Looking through crystals that contain selenium for the right density

The task is to pick out, from 16 crystals that contain selenium, one with a density of 6.8 g/cm³ within 0.1 g/cm³. The candidates are calculated singly with LDA in VASP 6.6.1.

Each candidate's mean atomic mass is known in advance, and the list is below.

\begin{tabular}{lrr}
\hline
candidate & structure & mean atomic mass (u) \\
\hline
Sc2ZrAs2Se2 & Pmmm & 69.85 \\
Mg6SeS5 & P3m1 & 32.09 \\
Hg2SnSe4 & I-4 & 119.40 \\
Zn4Te3Se & P-43m & 90.41 \\
Hg6SeS5 & P3m1 & 120.23 \\
Sn3Se2S4 & P-3m1 & 71.37 \\
RbLi2PbSe4 & I4mm & 77.80 \\
Zn2CdSe3 & P3m1 & 80.01 \\
CdSn3Se2S2 & R-3m & 86.33 \\
ZnSe & wurtzite & 72.18 \\
WSe3 & ReO3 type & 105.19 \\
MgMn2Se4 & spinel & 64.30 \\
In4Se3S & Pm & 91.03 \\
Ca2TeSe & P4/mmm & 71.68 \\
ZnAl2Se2S2 & Cmm2 & 48.77 \\
LiSbSe2 & P3m1 & 71.66 \\
\hline
\end{tabular}

Among crystals that contain selenium, a higher mean atomic mass has mostly gone with a higher density in earlier results, so that is our guide here.

Starting with Sc2ZrAs2Se2, we get a density of 5.4 g/cm³. Too low. Going to a higher mean atomic mass, we tried In4Se3S (91.03 u) and got 5.6 g/cm³. That is too low, so we moved to a crystal with a higher mean atomic mass: WSe3, at 105.19 u. It gives 6.1 g/cm³. To bring the value up to the target, we chose a crystal with a higher mean atomic mass, namely Hg2SnSe4 at 119.40 u. The result is 7.4 g/cm³. After four runs, we have not found the crystal we were looking for. The results and the search rule point to a mean atomic mass between 105.19 u and 119.40 u, aiming at 6.8 g/cm³, yet no candidate left to try has a value there. Of everything computed, Hg2SnSe4 came closest with 7.4 g/cm³.